Search over biaxial strain in the (0001) plane for Sc2GaN3 (P-3m1), target volume per atom 10.71 Å³ within 0.02 Å³, using PBEsol in Quantum ESPRESSO 7.5. The settings are limited to -1, -0.5, 0, +0.5 and +1 %.

Beginning at 0 %: 10.55 Å³.

Value too low. Because stretching a crystal usually gives it more volume, the search moves to +1 %. Result: 10.71 Å³. That meets the target of 10.71 Å³ within tolerance after two runs. Search complete.